## Matching a set density of states near the Fermi level within crystals of space group P4/mmm that contain nickel

For 12 crystals of space group P4/mmm that contain nickel, the question is which one has a density of states near the Fermi level of 1.153 states/eV per atom, give or take 0.030 states/eV per atom. The density of states near the Fermi level of each candidate is calculated in turn with BLYP in SIESTA. These calculations start from structures that had already been relaxed with PBEsol.

Already available for all candidates is the mean atomic mass, given in this table.

```
candidate,mean atomic mass (u)
Ca2CrNiO6,28.68
Ca2MgNiO6,25.91
Ca2FeNiO6,29.07
Mn2CoNi,56.88
FeNi6Pt,75.39
Mn2Ni5Pt,74.80
Ca2NiCuO6,29.84
MnFeNi5Pt,74.92
CoNiSi4,38.33
FeNi,57.27
Fe2CoNi,57.33
Sc2V2NiCu,52.34
```

Among crystals of space group P4/mmm that contain nickel, a higher mean atomic mass has mostly gone with a higher density of states near the Fermi level in earlier results, and the search uses this as a guide.

A first calculation for Sc2V2NiCu yields a density of states near the Fermi level of 0.909 states/eV per atom. With the result too low, Mn2Ni5Pt follows, having a higher mean atomic mass of 74.80 u. It gives 0.946 states/eV per atom. That is too low, so a crystal with a higher mean atomic mass comes next: FeNi6Pt, with 75.39 u. It gives 1.183 states/eV per atom. Here the search is complete. This is the crystal that matches 1.153 states/eV per atom.